Finding the pressure that gives BN (zinc blende) a chosen bulk modulus

For BN (zinc blende), we look for the pressure that gives a bulk modulus of 402.5 GPa, to within 4.0 GPa. Each run is a PBEsol calculation in Quantum ESPRESSO 7.5. Only the settings 0, 5, 10 and 20 GPa are open to calculation, and no values in between can be tried.

Starting at 10 GPa, we find 421.8 GPa. The value is too high, but from one run we cannot tell the direction. So we try 0 GPa, which gives 385.6 GPa. The last two points, joined by a straight line, reach the target at about 4.7 GPa. At 5 GPa, the nearest setting, the result is 403.8 GPa. This result lies within the tolerance, which completes the search.